# Finding a crystal with a chosen effective electron mass among crystals that contain germanium

Which of 12 crystals that contain germanium has an effective electron mass of 0.129 mₑ, within 0.030 mₑ? We calculate the effective electron mass with r2SCAN+D3(BJ) in GPAW 26.7.0, one candidate at a time.

Here are the values of minimum direct gap for the candidates, known from earlier calculations.

```json
[
  {"candidate": "GeO2 (rutile)", "minimum direct gap (eV)": 2.4},
  {"candidate": "GeSnSe3S (P3m1)", "minimum direct gap (eV)": 0.8},
  {"candidate": "GeSn3S8 (P2/m)", "minimum direct gap (eV)": 1.4},
  {"candidate": "Al2Ge4O11 (P-1)", "minimum direct gap (eV)": 3.0},
  {"candidate": "GeBiTe3 (R-3)", "minimum direct gap (eV)": 0.6},
  {"candidate": "KGeI3 (cubic perovskite)", "minimum direct gap (eV)": 0.4},
  {"candidate": "Ge3Bi2O9 (P6_3/m)", "minimum direct gap (eV)": 3.6},
  {"candidate": "GeO2 (Fd-3m)", "minimum direct gap (eV)": 3.5},
  {"candidate": "GeAs (C2/m)", "minimum direct gap (eV)": 0.6},
  {"candidate": "GeSnS4 (I4_1/a)", "minimum direct gap (eV)": 1.7},
  {"candidate": "Cs2GeF6 (Fm-3m)", "minimum direct gap (eV)": 7.3},
  {"candidate": "Ge2H2O3 (R-3)", "minimum direct gap (eV)": 5.2}
]
```

Among crystals that contain germanium, a larger minimum direct gap usually goes with a larger effective electron mass, according to earlier results. This helps us decide which candidate to try next.

Our first calculation is for KGeI3, with a result of 0.075 mₑ. The result is below the target. We therefore move to a larger minimum direct gap and try GeSnSe3S (0.8 eV), which gives 0.372 mₑ. We are too high, which points to a crystal with a smaller minimum direct gap. With 0.6 eV, GeBiTe3 fits, and it gives 0.119 mₑ. So this crystal is the one we were searching for, and we can stop here.